The search covers 10 crystals of space group C2/m. The goal is a mean nearest-neighbour distance within 0.010 Å of 2.627 Å, computed with RPBE in SIESTA 5.4.2 for one candidate after another.

The following table gives the mean atomic mass, already known, for each candidate.

| candidate | mean atomic mass (u) |
|---|---|
| BaSrGa8 | 78 |
| Mg3ZnO4 | 25 |
| BaPd2As2 | 100 |
| Pb2BiPS6 | 85 |
| WMoSi4 | 65 |
| Al5NiCu2Rh2 | 53 |
| Pb2BiAsS6 | 89 |
| Pb2BiSbS6 | 94 |
| BaCu2As2 | 83 |
| Al2Cu3 | 49 |

Among crystals of space group C2/m, a higher mean atomic mass has mostly gone with a larger mean nearest-neighbour distance in earlier results, and the search uses this.

The first candidate is Pb2BiPS6, with a mean nearest-neighbour distance of 2.504 Å.

This is too low, so the next candidate has a higher mean atomic mass: BaPd2As2, at 100 u. It gives 2.773 Å.

A straight line through the two latest results reaches the target at a mean atomic mass near 92 u. Pb2BiSbS6 has the closest mean atomic mass of the remaining crystals, 94 u, and yields 2.694 Å.

Drawing a straight line through the last two points gives a mean atomic mass of about 89 u for the target. Pb2BiAsS6, with 89 u, is the nearest remaining candidate and gives 2.623 Å.

This is the crystal the search was looking for. It took four runs.